Selection from films with (10-10) faces by electron affinity

Among 9 films with (10-10) faces, one with an electron affinity of 4.010 eV, within 0.080 eV, was to be found. Candidates were calculated one at a time with LDA in SIESTA.

For each candidate the band gap was known beforehand from earlier calculations, as shown in the following table.

```
candidate,crystal structure,film,band gap (eV)
ZnO(10-10),wurtzite,5.6 Å,1.5
AlP(10-10),wurtzite,6.7 Å,1.7
ZnSe(10-10),–,"10 Å, Se at the surface",1.8
Zn3TeSe2(10-10),–,"10 Å, Te at the surface",1.2
InP(10-10),wurtzite,10.9 Å,1.1
Al2S3(10-10),R-3c,5.2 Å,2.7
K2BrCl(10-10),R-3m,7.6 Å,2.8
GeSn(10-10),wurtzite,"3.7 Å, H-capped",1.5
CaMgS2(10-10),R-3m,5.6 Å,2.1
```

Among films with (10-10) faces, earlier results indicate that the electron affinity is mostly smaller where the band gap is larger. This served as a guide in the search. The first candidate taken was ZnO(10-10), and its electron affinity came out as 4.750 eV. To bring the result down, CaMgS2(10-10) was taken next, as its band gap of 2.1 eV is larger. It gave 2.415 eV. A linear estimate from the last two results places the target at a band gap of about 1.7 eV. The nearest remaining candidate is AlP(10-10), at 1.7 eV, which gave 3.993 eV. This agrees with the target of 4.010 eV within the tolerance, and the search was concluded with this crystal. In total, three runs were made.